The aim is to find, among 11 crystals that contain molybdenum, one with a maximum zone-centre phonon frequency without LO shift of 445.4 cm⁻¹ within 8.0 cm⁻¹. Candidates are calculated one at a time with r2SCAN in the unnamed plane-wave code.

Earlier calculations give the volume per atom of each candidate, listed below.

```
candidate	structure	volume per atom (Å³)
TaVMoP3	P3m1	14.506
Ta2Mo3	R-3m	16.478
Ti3Al2Mo3	R32	15.691
TaMo2C2N	P-3m1	10.560
WMo2	I4/mmm	15.723
NbNiWMo	F-43m	15.077
MoSn2	P6_222	19.463
Mo2SiP	P-6m2	14.595
WMoSi	half-Heusler	17.633
TiNbMo2	Heusler	16.175
TiNbRhMo	F-43m	15.663
```

Earlier results for crystals that contain molybdenum show that those with a larger volume per atom mostly have a lower maximum zone-centre phonon frequency without LO shift. This guides the choice of candidates.

Starting with WMoSi, the result is 263.2 cm⁻¹. This is too low, so a crystal with a smaller volume per atom is taken next: Mo2SiP, whose volume per atom is 14.595 Å³. It gives 445.3 cm⁻¹. With the target at 445.4 cm⁻¹, this result is close enough, and the search concludes with this crystal.